This search looks among 12 films with (100) faces for an electron affinity of 2.45 eV within 0.10 eV. Each candidate is calculated in turn with r2SCAN+D3(BJ)-ATM in the unnamed plane-wave code. Earlier calculations already provide band gap for all candidates, summarised in this table.

| candidate | crystal structure | film | band gap (eV) |
|---|---|---|---|
| AlGa2As3(100) | Imm2 | 4.0 Å | 1.996 |
| In2AgAsSe2(100) | I-4m2 | 4.3 Å | 0.588 |
| Sr2ZnCu2S2O2(100) | I4/mmm | 6.0 Å | 0.742 |
| Ga2InAs3(100) | Imm2 | 10.2 Å | 1.106 |
| CaSO4(100) | Cmcm | 10.5 Å | 6.448 |
| Sr3Ca3Ti6Se4O14(100) | – | 8 Å, Se at the surface | 1.179 |
| SrCl2(100) | Pnnm | 16.5 Å | 5.733 |
| ZnHg2TeS2(100) | Imm2 | 8.6 Å | 1.482 |
| ScHfTaO6(100) | P4_2nm | 9.6 Å | 4.172 |
| MgH2(100) | rutile | 6.7 Å | 3.840 |
| GaCuS2(100) | Pmn2_1 | 3.8 Å | 1.423 |
| CsCSN(100) | Pnma | 12.3 Å | 4.875 |

Guiding the choice is a rule from earlier results for films with (100) faces: as band gap rises, electron affinity mostly falls.

1. Starting with In2AgAsSe2(100), the calculation gives 4.17 eV.
2. Too high. Next is MgH2(100), whose band gap of 3.840 eV is larger, with a result of 2.39 eV.

That matches 2.45 eV closely enough, so the search stops after two runs.